Finding the biaxial strain in the (001) plane at which CdHg5Te6 (C2) reaches a target band gap

For CdHg5Te6 (C2), the question was which biaxial strain in the (001) plane would bring the band gap to 1.121 eV, within 0.010 eV. Runs with GLLB-SC in GPAW were made to settle it. All crystal structures had been relaxed beforehand with PBE. Calculations were limited to the settings 0, +1, +2 and +3 %.

At 0 %, the first calculation gave 1.048 eV. With the first run at the end of the available range and its result too low, every remaining candidate lay on one side. We took +2 % next and obtained 1.188 eV. From the last two runs, a linear estimate put the target at about +1.0 %. The nearest setting we could use was +1 %. It gave 1.119 eV. The value was within the tolerance of the target, which ended the search.

The runs, in the order in which they were made, were as follows.

```
strain (%)	band gap (eV)
0	1.048
2	1.188
1	1.119
```